# Dependence of the volume per atom of InHF2 (P4/mmm) on biaxial strain in the (001) plane

This section determines the biaxial strain in the (001) plane at which the volume per atom of InHF2 (P4/mmm) equals 17.74 Å³ to within 0.07 Å³, using PBE calculations in Quantum ESPRESSO. Runs can be performed at -1.5, 0, +1.5 and +3 % and at no other settings.

The search begins at 0 %, where the value is 16.78 Å³. The current value is too low. It is known that stretching a crystal usually gives it more volume. The search therefore moves to +1.5 %, which yields 17.24 Å³. A linear estimate from the last two runs gives about +3.1 %. Since +3 % is the nearest available setting, it is used next, yielding 17.70 Å³. The result is within the tolerance, so the search is complete after three runs.